**A search over the pressure for a chosen Fermi velocity of CuSn3 (C2/m)**

The question here is which pressure brings the Fermi velocity of CuSn3 (C2/m) to 11.76 ×10⁵ m/s within 0.02 ×10⁵ m/s, and we address it with PBE in FLEUR. The crystal structures used here had been relaxed beforehand with a different method, PBEsol. Because the runs could be performed only at 0, 2, 4 and 6 GPa, the search for the wanted value is restricted to these settings.

We begin at 0 GPa, which yields 11.44 ×10⁵ m/s. With the first run at a limit of the range and its value too low, the search could move in one direction only. It turned next to 2 GPa, and the result was 11.59 ×10⁵ m/s.

The straight line through the two latest points crosses the target at about 4.3 GPa, and the nearest available setting, 4 GPa, yields 11.71 ×10⁵ m/s. The previous step moved toward the target without reaching it, so we continue to 6 GPa, which yields 11.83 ×10⁵ m/s. Between 4 GPa and 6 GPa, two neighbouring settings, the result crosses 11.76 ×10⁵ m/s, but neither value is close enough to count. The best available is 4 GPa, which gives 11.71 ×10⁵ m/s. Interpolating linearly between the two suggests that the target would be met at about 4.8 GPa.